Screening crystals that contain gallium for a target Young's modulus

Runs with PBE in VASP are made on 14 crystals that contain gallium, one candidate at a time, to find one with a Young's modulus of 164 GPa to within 7 GPa.

The volume per atom of each candidate is known from earlier calculations:

| candidate | volume per atom (Å³) |
|---|---|
| ScGaInN3 (P2_1/m) | 11.47 |
| Al5GaAs3P3 (Pmm2) | 22.17 |
| Ga3AsP2 (P3m1) | 21.77 |
| Sc5GaN6 (C2/m) | 11.28 |
| Ga2InSb3 (P6_3mc) | 32.20 |
| GaIn2SbAs2 (P-3m1) | 24.05 |
| Al4GaAsP4 (Cm) | 21.38 |
| GaInP2 (P3m1) | 23.62 |
| Al3Ga2InP6 (P31m) | 21.67 |
| Al3GaSbAs2P (Amm2) | 24.38 |
| ScGa2BiO6 (R3) | 11.84 |
| Ga2AsN (P-4m2) | 17.13 |
| AlGaPN (P222_1) | 15.53 |
| Ga3BP4 (P-43m) | 18.26 |

For crystals that contain gallium, earlier data show a lower Young's modulus mostly accompanying a larger volume per atom. That trend informs which candidate comes next.

Starting with Sc5GaN6: 332 GPa.

Since that is too high, Al3GaSbAs2P is run next for its larger volume per atom (24.38 Å³). It gives 95 GPa.

By a linear estimate the target sits at a volume per atom of about 20.57 Å³, so the next candidate is Al4GaAsP4, with 21.38 Å³, the nearest of those left. Result: 116 GPa.

On a straight line through the last two results, the target would lie at a volume per atom of roughly 14.52 Å³. Among the remaining candidates AlGaPN comes closest, with 15.53 Å³. It gives 162 GPa.

With 162 GPa for AlGaPN, the target of 164 GPa is met, and the search ends after four runs.